## Tuning the volume per atom of ZrTiNb4N6 (C2) by pressure

For ZrTiNb4N6 (C2), the pressure is sought that gives a volume per atom of 10.69 Å³ to within 0.02 Å³. Each setting is evaluated with r2SCAN in VASP 6.6.1. Because the runs were restricted to 0, 3, 6 and 9 GPa, intermediate settings are not considered here.

The search begins at 0 GPa, where the result is 10.79 Å³.

Given that pressure lowers the volume per atom, and that the present value is too high, the setting 3 GPa follows. Its result is 10.68 Å³.

At 3 GPa, the result of 10.68 Å³ lies within the tolerance, so the search is complete after two runs.